Adjustment of pressure to reach a target Fermi velocity in AlTl3 (P-6m2)

For AlTl3 (P-6m2), the pressure is sought at which the Fermi velocity equals 8.82 ×10⁵ m/s within a tolerance of 0.03 ×10⁵ m/s. The Fermi velocity is calculated with PW91 using Quantum ESPRESSO. Calculations are available only at 0, 0.5, 1 and 2 GPa.

Initially, a run is made at 0 GPa. It returns 8.54 ×10⁵ m/s. A value that is too low at the very edge of the range leaves only one direction open. Accordingly, 0.5 GPa is tried next, with a result of 8.68 ×10⁵ m/s. On a linear estimate from the last two points, the target would be met at about 1.00 GPa. A run at 1 GPa, the nearest setting available, gives 8.81 ×10⁵ m/s. This lies within the tolerance, and no further runs are required.